## Finding the strain along [001] under uniaxial stress that gives K2SnCl6 (P4/mnc) a target band gap

The aim of this search is to find the strain along [001] under uniaxial stress at which the band gap of K2SnCl6 (P4/mnc) reaches 3.122 eV, within 0.010 eV. The question is answered with rSCAN calculations in VASP. All structures entering these calculations had previously been relaxed with r2SCAN. Only the settings -3, -1.5, 0, +1.5 and +3 % are available for the runs.

The initial run is made at 0 % and gives 3.175 eV. Because the result is too high and a single run cannot reveal the direction to take, a further calculation follows at +1.5 %. It gives 3.232 eV. Drawing a straight line through the last two runs places the target near -1.4 %. The closest setting that can be used is -1.5 %, and there the result is 3.118 eV. With this result the target of 3.122 eV is met within the tolerance, and the search ends.

All runs described in this section appear in the following table, listed in the sequence in which they were made.

| strain (%) | band gap (eV) |
|---|---|
| 0 | 3.175 |
| 1.5 | 3.232 |
| -1.5 | 3.118 |